# The pressure required for a given lattice parameter b of PHF2 (P2_12_12_1)

This entry determines the pressure at which PHF2 (P2_12_12_1) attains a lattice parameter b of 5.69 Å, within a tolerance of 0.02 Å. The calculations use r2SCAN+D3(BJ) and were run in VASP. The available settings are restricted to 0, 1.5, 3 and 6 GPa, and no intermediate values can be computed.

The first run, at 0 GPa, gives 6.10 Å.
The next run uses 1.5 GPa and gives 5.93 Å. This setting was chosen because the value so far was too high, and pressure usually shortens the lattice parameters.
A linear estimate from the last two results places the target near 3.6 GPa. The run is therefore made at 3 GPa, the closest setting available, and yields 5.82 Å.
According to a straight line through the last two points, the target lies at about 4.8 GPa. Of the available settings, 6 GPa is nearest. It yields 5.68 Å.
The deviation from the target is within the tolerance, and the search ends here.